## Matching a required ionisation energy within films that contain lead

The search covers 10 films that contain lead. Target: an ionisation energy of 7.369 eV, tolerance 0.100 eV. Each candidate is calculated separately with LDA in GPAW 26.7.0. Structures: relaxed in advance with PBEsol, not with the method used for these values. For each candidate, band gap is already available from earlier calculations:

| candidate | crystal structure | film | band gap (eV) |
|---|---|---|---|
| WPbO4(001) | I4_1/a | 11.9 Å | 2.839 |
| Pb2TeSe(11-20) | R-3m | 8.9 Å | 0.903 |
| Ge2SnPb3Te6(110) | – | 10 Å, Ge at the surface | 0.381 |
| BaPbTe2(110) | – | 10 Å, Pb at the surface | 0.730 |
| Pb2SeS(110) | P4mm | 18.4 Å | 0.780 |
| Sn2Pb3Te3Se2(010) | Imm2 | 9.4 Å | 0.419 |
| Pb3Te2S(100) | I4/mmm | 8.9 Å | 0.672 |
| PbCl2(010) | Pnma | 9.0 Å | 3.337 |
| Cd3Ge5Pb2N10(11-20) | – | 8 Å, Pb at the surface | 0.503 |
| PbTe(001) | rock salt | 9.7 Å | 0.715 |

Earlier results for films that contain lead show that a larger band gap mostly goes with a higher ionisation energy. This guides the choice among films that contain lead.

The search starts with Sn2Pb3Te3Se2(010), which gives 4.382 eV. Since the value falls short of the target, WPbO4(001) is chosen next for its larger band gap of 2.839 eV. Result: 7.368 eV. This is the crystal sought, and the search ends.